The question was at which pressure the volume per atom of K2TeCl6 (Fm-3m) came to 24.16 Å³, within 0.20 Å³. This was answered by PBEsol calculations in VASP. Settings available for the runs: 0, 1, 2 and 4 GPa. Nothing in between could be run.

Started at 0 GPa. Result: 28.44 Å³.

Result too high. Because pressure lowers the volume per atom, the search moved to 2 GPa, which returned 25.77 Å³.

From a straight line through the last two points, the target lay at about 3.2 GPa. At 4 GPa, the nearest available setting, the result was 24.26 Å³.

The search ended here, since the result was inside the tolerance. Total: three runs.